# The mean nearest-neighbour distance of GaAs (zinc blende) as a function of share of As replaced by P, with a search for a target value

For GaAs (zinc blende), I want the share of As replaced by P that puts the mean nearest-neighbour distance at 2.4367 Å, within 0.0040 Å. The runs use LDA in GPAW. The available settings are 0, 25, 50, 75 and 100 %, and I have no runs between them.

Starting at 25 %, I get 2.3971 Å. The value is too low. With only one run the direction is unknown, so I try 0 % next, which gives 2.4386 Å. This falls within the tolerance, so I ended the search. Between the runs, interpolation gives about 1.1 % for exactly 2.4367 Å.